The aim was a band gap of 0.532 eV for WMoSe2S2 (P3m1), to within 0.004 eV, by adjusting the biaxial strain in the (0001) plane. The calculations used LDA in GPAW. Structural relaxation was carried out separately, with PBE+D3(BJ), prior to these calculations. Please keep in mind that only 0, +1, +2 and +3 % can be computed. Intermediate settings are not accessible.

At 0 %, the calculation gives 0.546 eV.

With the first run at the end of the available range giving a value that is too high, all remaining settings lie on one side of it. Of these, +1 % is tried next and gives 0.535 eV. With the result inside the tolerance, the search stops at this point.